# Screening crystals that contain hydrogen by band gap

Among 9 crystals that contain hydrogen, one with a band gap of 2.7 eV is sought, within 0.1 eV. The band gap comes from LDA runs in VASP, one candidate after the other. Atomic positions and cells were first relaxed with r2SCAN. For every candidate the mean atomic mass is known in advance:

```
candidate     structure  mean atomic mass (u)
ZrHfH4            Fd-3m                    46
MgH2               Pa-3                     9
SrGaSiH            P3m1                    47
NiH           rock salt                    30
MgH2               Pnma                     9
PbH2           P4_12_12                    70
Ba2Fe2H2Se2O     I4/mmm                    62
Rb3SiH7          P4/mbm                    27
K3SiH7           P4/mbm                    14
```

In earlier results for crystals that contain hydrogen, mean atomic mass and band gap mostly move in opposite directions. A candidate with a higher mean atomic mass is therefore expected to have a smaller band gap. The search starts with Rb3SiH7, which gives 2.5 eV. Below the target. K3SiH7 has a lower mean atomic mass, 14 u, and gives 2.7 eV. K3SiH7 meets the target with 2.7 eV, after two runs.